For AlGa2BN4 (P-42m), the goal is a band gap of 2.90 eV within 0.01 eV, and PBEsol calculations in VASP are used to find the biaxial strain in the (001) plane that achieves it. Only the settings 0, +0.75, +1.5 and +2.25 % were available for the calculations, and any answer must be drawn from them.

Starting at +1.5 %, the calculation returns 2.84 eV. That value falls short of the target, but one run alone does not tell which way to move, so we add a run at +0.75 %, which gives 2.87 eV. A linear estimate from the last two runs points to about 0.00 %, so we run at 0 %, the closest available setting, and obtain 2.90 eV. The value is therefore acceptable, and the search concludes after three runs in total.